We require a crystal, from 11 crystals of space group P-3m1, whose Fermi velocity is 7.2 ×10⁵ m/s (tolerance 0.3 ×10⁵ m/s). Each candidate is calculated in turn with SIESTA at the WC level.

Previous calculations provide the mean nearest-neighbour distance for each candidate, as follows.

| candidate | mean nearest-neighbour distance (Å) |
|---|---|
| InCu3 | 2.570 |
| CuPtSb2 | 2.683 |
| InPdSn2 | 2.770 |
| TiAgS2 | 2.519 |
| GeSn | 2.637 |
| KTiS2 | 2.628 |
| WMoN2 | 2.171 |
| NbMoN2 | 2.185 |
| AuSn2Bi | 2.949 |
| CuAuSn2 | 2.681 |
| InAuSn2 | 2.880 |

Among crystals of space group P-3m1, a larger mean nearest-neighbour distance has generally gone with a higher Fermi velocity in earlier results, and the search is steered accordingly.

We began with NbMoN2, which gives 6.1 ×10⁵ m/s.

This is below the target, so a crystal with a larger mean nearest-neighbour distance was chosen next: TiAgS2, whose mean nearest-neighbour distance is 2.519 Å. It gives 3.3 ×10⁵ m/s.

Contrary to the rule of thumb, TiAgS2 took the value further from the target, which shows that more than the mean nearest-neighbour distance is involved. Next comes InAuSn2, chosen for its larger mean nearest-neighbour distance of 2.880 Å because the last result was too low, and it yields 9.4 ×10⁵ m/s.

The straight line through the two latest results meets the target at a mean nearest-neighbour distance of about 2.750 Å. Among the remaining crystals InPdSn2, with 2.770 Å, is closest, and its result is 7.4 ×10⁵ m/s.

That identifies the crystal sought. The search is complete after four runs.